Which biaxial strain in the (110) plane brings the product of resistivity and mean free path of TiRu (CsCl type) to its target value

Using LDA in VASP 6.6.1, we searched for the biaxial strain in the (110) plane that brings the product of resistivity and mean free path of TiRu (CsCl type) to 14.84 ×10⁻¹⁶ Ω m², with a tolerance of 0.05 ×10⁻¹⁶ Ω m². Structural relaxation had already been carried out with PBEsol before these values were calculated. Our runs are restricted to 0, +1, +2 and +3 %, which means any answer must come from among these points.

Our starting point was 0 %, where the calculation gave 13.84 ×10⁻¹⁶ Ω m². After the first run, made at an extreme of the range, came out too low, the direction of the search was fixed, and the following run at +2 % produced 14.51 ×10⁻¹⁶ Ω m².

From a linear estimate based on the last two runs we expected the target at about +3.0 %, so we ran at +3 %, the closest setting available, and obtained 14.85 ×10⁻¹⁶ Ω m². That is close enough to the target of 14.84 ×10⁻¹⁶ Ω m², and no further runs were needed.